**Searching over the biaxial strain in the (001) plane for a wanted density of ZrNb2Pb3O9 (P4/mmm)**

Which biaxial strain in the (001) plane gives ZrNb2Pb3O9 (P4/mmm) a density of 7.93 g/cm³? A result within 0.02 g/cm³ counts as a hit. Runs are made with PET-OMat-S in UPET. The runs are limited to -2, -1, 0, +1 and +2 %.

At 0 %, the first run gives 8.15 g/cm³. The last result was too high. The next step follows from the fact that stretching a crystal usually lowers its density. We therefore try +2 %. The run gives 7.93 g/cm³. The result agrees with 7.93 g/cm³ within the tolerance. The search ends after two runs.